# Screening crystals of space group P-1 by formation energy

Target: a formation energy of -1.71 eV/atom, within 0.09 eV/atom. Candidates: 10 crystals of space group P-1. Each is calculated in turn with PBE in GPAW. Known values of the mean nearest-neighbour distance, from earlier calculations:

```
candidate   mean nearest-neighbour distance (Å)
ZnHgPt2F12                               1.9886
Al2SnO5                                  1.9021
CaFe2O4                                  1.9413
HfSiSn2O8                                1.9157
Hf2SiGeO8                                1.8825
AlCu                                     2.4744
HfNF                                     2.0774
TiAl12WMo2                               2.6741
BiSbP2O10                                1.6786
HfSi2GeO8                                1.8322
```

For crystals of space group P-1, earlier results link a larger mean nearest-neighbour distance to a higher formation energy in most cases, which helps pick the next candidate. Starting with Hf2SiGeO8 gives -2.65 eV/atom. That is too low, so the next candidate has a larger mean nearest-neighbour distance: ZnHgPt2F12, at 1.9886 Å. It gives -1.56 eV/atom. A straight line through the last two results puts the target at a mean nearest-neighbour distance of about 1.9740 Å. CaFe2O4 comes nearest among those left, at 1.9413 Å, and gives -1.69 eV/atom. CaFe2O4 meets the target with -1.69 eV/atom, after three runs.